Which of these 8 crystals of two elements has a minimum optical phonon frequency of 76.62 cm⁻¹, within 2.00 cm⁻¹? Each candidate is calculated in turn, with PBE+D3 in CP2K 2026.2.

From earlier calculations, the volume per atom is known for every candidate. It is listed below.

```
candidate,structure,volume per atom (Å³)
InN,wurtzite,16.03
PbO,P4/nmm,21.17
Sb2Te3,R-3m,32.82
LiBr,wurtzite,24.23
HgTe,P3_221,31.33
HgTe,P6_3mc,35.76
CdTe,wurtzite,35.35
BaAl4,I4/mmm,23.24
```

Among crystals of two elements, earlier results link the two properties. When the volume per atom is larger, the minimum optical phonon frequency is mostly lower. The choice follows this.

1. The search begins with CdTe, whose minimum optical phonon frequency is 21.22 cm⁻¹.
2. The result is below the target. So the next pick is PbO, with a smaller volume per atom of 21.17 Å³. It gives 75.30 cm⁻¹.

The result is within the tolerance. The search ends with this crystal.